We seek the strain along [0001] under uniaxial stress at which ZnTe (P6_3mc) has a band gap of 1.204 eV, to within 0.005 eV, and we use rev-vdW-DF2 in VASP 6.6.1 to find it. All structures enter these calculations after a prior relaxation with PBEsol. The setting must come from the list -1, -0.5, 0, +0.5 and +1 %, as these are the only values at which a run is possible.

The search opens with a run at -1 %. It yields 1.301 eV. With the first run at the outermost setting and its value too high, all remaining settings lie on a single side. The calculation therefore continues with -0.5 %, which yields 1.293 eV. Still short of the target after a step in the right direction, we go on to +0.5 % and obtain 1.233 eV. A straight line through the last two runs reaches the target at about +0.98 %. The nearest available setting is +1 %, and it gives 1.201 eV. The result is close enough to the target of 1.204 eV, so no further run is needed.